### Finding the pressure at which AlRh (CsCl type) reaches a given linear thermal expansion coefficient at 300 K

At what pressure does the linear thermal expansion coefficient at 300 K of AlRh (CsCl type) reach 8.6 ×10⁻⁶/K, to within 0.1 ×10⁻⁶/K? We answer this with calculations using PET-OMAD-S in UPET. Runs are available only at 0, 1.5, 3 and 6 GPa, and no intermediate settings may be used.

Our first run is made at 0 GPa, and it gives 9.5 ×10⁻⁶/K. With the first setting taken from one end of the range, the value it gives is too high, and so the search can only continue in one direction. Moving on to 3 GPa, we obtain 9.0 ×10⁻⁶/K.

Drawing a straight line through the last two results, we expect the target near 5.4 GPa. We therefore run at 6 GPa, the closest setting available, and obtain 8.6 ×10⁻⁶/K. That is close enough to 8.6 ×10⁻⁶/K to meet the tolerance, and the search is therefore finished.